### Screening crystals that contain niobium for a target formation energy

Among 12 crystals that contain niobium, one with a formation energy of -0.8723 eV/atom, within 0.0200 eV/atom, is sought. Calculations use PBE+D3(BJ) in VASP, one candidate per run. Candidates and their mean atomic mass, known beforehand:

```
candidate	mean atomic mass (u)
Nb3VSe4S4 (P3m1)	64.48
Nb3WSeS7 (P3m1)	63.83
NbSnTe4 (P3m1)	120.34
NbWSe2S2 (Cm)	83.13
Ti2NbWS8 (P-6m2)	52.41
NbWSe2S2 (Pmm2)	83.13
Nb3WSe4S4 (P1)	75.56
Nb2CS2 (P-3m1)	52.39
NbWMo2Se5S3 (Pm)	79.97
NbS2 (CdI2 type)	52.34
NbWS4 (Pm)	67.50
NbWTe2SeS (P3m1)	107.16
```

Earlier results for crystals that contain niobium show that those with a higher mean atomic mass mostly have a higher formation energy. This guides the choice of the next candidate.

NbWS4 is calculated first and gives -1.0585 eV/atom. The result is below target. Next is NbWSe2S2 (Cm), with a higher mean atomic mass of 83.13 u, giving -0.8740 eV/atom. The result lies within the tolerance, so the search stops at this crystal.